One at a time, 12 crystals of space group Fd-3m are calculated with r2SCAN in the unnamed plane-wave code until one shows a density of 21.074 g/cm³, within 0.500 g/cm³. Each candidate's mean atomic mass is known beforehand and appears in the table below.

```
candidate  mean atomic mass (u)
AgSbO3                       56
Ta                          181
CsTe2O6                      54
Ni3O4                        34
FeCoSi4                      38
TiO2                         27
NaTe2O6                      42
CsSe2O6                      43
CsS2O6                       33
Ir                          192
In2Sn2O7                     53
PbSe2                       122
```

Earlier results for crystals of space group Fd-3m show that those with a higher mean atomic mass mostly have a higher density, which guides the choice among these candidates.

First comes PbSe2, with a density of 6.814 g/cm³. Too low a result calls for a higher mean atomic mass, and Ir, with 192 u, gives 20.884 g/cm³. Since this is within the tolerance of the target value, this crystal is the one that was looked for, found after two runs.